This section looks for the biaxial strain in the (11-20) plane that brings the strain normal to the plane of HgTe (wurtzite) to 1.68 % within 0.20 %. Each run is an LDA calculation in VASP. The available settings are -1.5, -0.75, +0.75 and +1.5 %. Nothing in between can be computed.

The first setting is +1.5 %, which gives -1.54 %. A value that is too low has to be corrected, and because a crystal that is stretched in a plane usually gets thinner across it, the correction means going to -0.75 %. That run gives 0.83 %.

Drawing a straight line through the last two results, the target lies near -1.56 %. The nearest available setting, -1.5 %, gives 1.70 %. This value is close enough to the target, and we stop after three runs.